The task is to find, among 9 crystals that contain germanium, one with a density of 4.92 g/cm³ ± 0.10 g/cm³. The candidates are calculated one after another with PBEsol in the unnamed plane-wave code.

Known mean atomic masses of the candidates:

```
candidate	structure	mean atomic mass (u)
Si3Ge5	P3m1	56
TiTaV2Ge2	P4mm	79
Ti2Ni3Ge	C2	57
Ge3Sn3N8	Pm	49
GeSn2TeSe3	Cm	96
ZrSi3Ge2O12	P1	28
Ge4PbC5	R3m	56
ZnCu2GeTe2Se2	P1	85
Ge3SeS2	Immm	60
```

The choice is guided by a trend seen in earlier results for crystals that contain germanium: where the mean atomic mass is higher, the density is mostly higher.

1. The first candidate is Ti2Ni3Ge. Its density comes out as 7.60 g/cm³.
2. A candidate with a lower mean atomic mass should bring the value down. The next one is ZrSi3Ge2O12, whose mean atomic mass is 28 u, and it gives 3.35 g/cm³.
3. A candidate with a higher mean atomic mass should bring the value up. The next one is Ge3Sn3N8, whose mean atomic mass is 49 u, and it gives 5.66 g/cm³.

In all, three runs were made, with 4.92 g/cm³ as the aim. The results and the guiding rule narrow the mean atomic mass of the wanted crystal to the range from 28 u to 49 u. No candidate still untried lies in this range, so the search closes without a match. The best result was Ge3Sn3N8's, at 5.66 g/cm³.